The aim is to find, among 9 crystals that contain cadmium, one with a band gap of 8.117 eV, within 0.200 eV. Candidates are calculated one by one with GLLB-SC in GPAW 26.7.0. Before these calculations, all structures had been relaxed with PBEsol. Each candidate's mean atomic mass is known in advance and listed below.

| candidate | structure | mean atomic mass (u) |
|---|---|---|
| MgCdHF3 | Cmcm | 32.5 |
| CdCu2SnO4 | C2/m | 52.8 |
| BaCdCl2F2 | R-3m | 59.8 |
| CdSnF6 | R-3 | 43.1 |
| Mg3CdH2F6 | C2/m | 25.1 |
| ZnCdMo2O8 | P2 | 41.5 |
| ZnCd2S3 | Imm2 | 64.4 |
| MgCd5TeSe5 | Cm | 92.4 |
| Cd2HgF6 | C2/c | 59.9 |

Within crystals that contain cadmium, earlier results indicate that the band gap is mostly smaller where the mean atomic mass is higher. This guides which candidate comes next. The search starts with CdSnF6, which gives 7.384 eV. A lower mean atomic mass should raise the result, so ZnCdMo2O8 (41.5 u) follows and gives 3.908 eV. For ZnCdMo2O8, the result moved away from the target. The mean atomic mass is only a rough guide, and another candidate comes next. Since the result lies below the target, Mg3CdH2F6 comes next, with a lower mean atomic mass of 25.1 u. Its value is 8.166 eV. That matches the target of 8.117 eV, so this is the crystal sought. The search ends after three runs.